We are looking for a crystal among 14 crystals of two elements whose density is 6.24 g/cm³ to within 0.40 g/cm³. The density is calculated for one candidate after another, using PBE in the unnamed plane-wave code.

The table below gives the known mean atomic mass of each candidate.

```json
[
  {"candidate": "ZrH4 (Pm-3m)", "mean atomic mass (u)": 19.05},
  {"candidate": "VI (CsCl type)", "mean atomic mass (u)": 88.92},
  {"candidate": "BaTe (rock salt)", "mean atomic mass (u)": 132.47},
  {"candidate": "InAs (CsCl type)", "mean atomic mass (u)": 94.87},
  {"candidate": "ZnS (NiAs type)", "mean atomic mass (u)": 48.72},
  {"candidate": "Ta2Ga (P6/mmm)", "mean atomic mass (u)": 143.87},
  {"candidate": "Na2Pd (antifluorite)", "mean atomic mass (u)": 50.80},
  {"candidate": "Mo2S (P6/mmm)", "mean atomic mass (u)": 74.65},
  {"candidate": "NaI2 (P6_3/mmc)", "mean atomic mass (u)": 92.26},
  {"candidate": "ZrC (P6_3/mmc)", "mean atomic mass (u)": 51.62},
  {"candidate": "SrRe (CsCl type)", "mean atomic mass (u)": 136.92},
  {"candidate": "HgH (WC type)", "mean atomic mass (u)": 100.80},
  {"candidate": "BeSe4 (P4/mmm)", "mean atomic mass (u)": 64.98},
  {"candidate": "Ta3Ga (Cu3Au type)", "mean atomic mass (u)": 153.14}
]
```

Earlier results for crystals of two elements show that those with a higher mean atomic mass mostly have a higher density. We used this to guide our choice of candidates.

1. We start with HgH. Its density is 11.41 g/cm³.
2. That is too high. The next candidate should have a lower mean atomic mass, so we choose ZnS, with 48.72 u, and obtain 4.81 g/cm³.
3. A straight line through the last two results puts the target at a mean atomic mass of about 60.00 u. Of the candidates left, BeSe4 comes nearest, with 64.98 u, and it gives 4.66 g/cm³.
4. With BeSe4, the value went the wrong way, contrary to what the rule of thumb suggests. Evidently the mean atomic mass alone does not decide the outcome. We carry on. We need to bring the value up, so the next crystal should have a higher mean atomic mass. We pick VI (88.92 u) and get 6.10 g/cm³.

The crystal VI meets the target with 6.10 g/cm³, after four runs.